Calculations with PBEsol in VASP 6.6.1 are carried out on 14 crystals that contain lead, one at a time, to find one with a mean nearest-neighbour distance of 1.792 Å, within 0.050 Å. For all candidates, the mean atomic mass is available in advance. The values are as follows.

| candidate | mean atomic mass (u) |
|---|---|
| VPbO4 (Cmmm) | 53.7 |
| BaW2PbO8 (I-4) | 70.0 |
| CsPbBr3 (Pnma) | 116.0 |
| Mg2Zn3PbTe6 (P3m1) | 101.5 |
| Ca3La3CdPb (R-3m) | 107.1 |
| CaZr2PbS6 (Pmm2) | 62.2 |
| ZrSiPbO6 (P2) | 46.9 |
| MnFePb4 (I422) | 156.6 |
| Zr2HfSi2PbO12 (C2) | 45.3 |
| CuWPb2Se6 (I4/m) | 113.6 |
| Li2La2Si2Pb (Cmc2_1) | 79.3 |
| CuPt2Pb (Heusler) | 165.2 |
| SiGe4Sn8Pb3 (P3m1) | 118.1 |
| FePb3S4 (Cmmm) | 100.7 |

Earlier results for crystals that contain lead show that those with a higher mean atomic mass mostly have a larger mean nearest-neighbour distance. This relation is used to guide the choice of candidates.

The first candidate is FePb3S4, whose mean nearest-neighbour distance comes out as 2.695 Å.

As the result is too high, a candidate with a lower mean atomic mass is taken next. For Zr2HfSi2PbO12 (45.3 u), the calculation gives 1.773 Å.

Zr2HfSi2PbO12 meets the target with 1.773 Å, after two runs.